The goal is a band gap of 1.14 eV for Ga8Te3Se3S2 (Cm), with a tolerance of 0.02 eV, and the setting we vary is the strain along [010] under uniaxial stress. Each run is an HSE06@PBE calculation in GPAW. The structures weren't relaxed again. They had been relaxed with PBE+D3(BJ) before. The set of possible runs is limited to 0, +1.5, +3 and +4.5 %.

At 0 %, the first calculation comes out at 1.28 eV. So the opening run was at the edge of the range, and it gave too high a value. There is no room to go further out, which means every remaining candidate is on one side. We take +1.5 % next and get 1.14 eV. So the result falls within the tolerance, and the search is finished after two runs.